### Locating the pressure at which SrZrAl2O6 (R32) attains a target mean nearest-neighbour distance

At which pressure does the mean nearest-neighbour distance of SrZrAl2O6 (R32) come to 1.939 Å, within 0.002 Å? This question is addressed by rigid-ion Morse calculations performed with LAMMPS. The search is restricted to the discrete settings 0, 4, 8, 12 and 16 GPa.

The first calculation, at 0 GPa, gives 1.970 Å. The result to date is too high. It is established that pressure usually brings the atoms closer together, so the search continues with 8 GPa, for which a value of 1.948 Å is obtained.

The last two runs, joined by a straight line, indicate a setting of about 11.3 GPa. The nearest available choice is 12 GPa, returning 1.938 Å. The result agrees with 1.939 Å to within the tolerance, so the search ends here, after three runs in total.

For reference, the complete set of runs is given below in order of execution.

| pressure (GPa) | mean nearest-neighbour distance (Å) |
|---|---|
| 0 | 1.970 |
| 8 | 1.948 |
| 12 | 1.938 |